The aim is to find, among 12 films that contain lutetium, one with a surface energy of 0.374 J/m², to within 0.090 J/m². The surface energy is calculated with MACE-MPA-0 in MACE 0.3.16, one candidate at a time. The mean nearest-neighbour distance of each candidate, from earlier calculations, is listed below.

| candidate | crystal structure | film | mean nearest-neighbour distance (Å) |
|---|---|---|---|
| Lu2BiP(11-20) | R-3m | 8.0 Å | 2.80 |
| LuBi(001) | rock salt | 6.2 Å | 3.11 |
| LuScO3(001) | C2/m | 5.9 Å | 2.09 |
| RbLuSO(11-20) | R3m | 7.4 Å | 2.39 |
| LuYO3(11-20) | P3m1 | 7.3 Å | 2.15 |
| LuPtBi(110) | half-Heusler | 4.7 Å | 2.72 |
| LuSc2N3(10-10) | P-3m1 | 5.6 Å | 2.04 |
| NaLuO2(001) | I4_1/amd | 7.5 Å | 2.21 |
| La3LuO6(11-20) | P3m1 | 3.9 Å | 2.21 |
| NaLuSeS(100) | I4_1md | 11.2 Å | 2.71 |
| LuRuB4(010) | Pbam | 5.7 Å | 1.92 |
| LuYInNi2(010) | Amm2 | 3.8 Å | 2.51 |

Earlier results suggest that, within films that contain lutetium, the surface energy is mostly lower where the mean nearest-neighbour distance is larger. This informs the next choice. Starting with LuYInNi2(010), the calculated surface energy is 1.153 J/m². Too high, so the search moves to a larger mean nearest-neighbour distance and takes LuPtBi(110), with 2.72 Å. The result is 0.844 J/m². By a linear estimate, the target corresponds to a mean nearest-neighbour distance of about 3.04 Å. Of the remaining candidates, LuBi(001) is closest at 3.11 Å. Its result is 0.418 J/m². Target met: LuBi(001) gives 0.418 J/m², after three runs in all.